We searched for the biaxial strain in the (0001) plane that brings the minimum direct gap of BeO (wurtzite) to 7.04 eV within 0.05 eV, using PBE in VASP. The possible settings are 0, +1.2, +2.4 and +3.6 %, and no others.

At 0 %, the starting value is 7.43 eV. Since the first run was already at an end of the range and came out too high, all remaining settings lie on one side. +1.2 % is next and gives 7.18 eV. From a straight line through the last two runs, the estimate is +1.9 %. The run at +2.4 %, nearest to it, gives 6.94 eV. No setting meets the target. +1.2 % and +2.4 % are neighbouring settings whose results bracket 7.04 eV, but neither is within tolerance. The closest is +2.4 %, with 6.94 eV, and a straight line between the two reaches the target at about +1.9 %.

In order of execution, the runs were as follows.

```
strain (%)  minimum direct gap (eV)
0                              7.43
1.2                            7.18
2.4                            6.94
```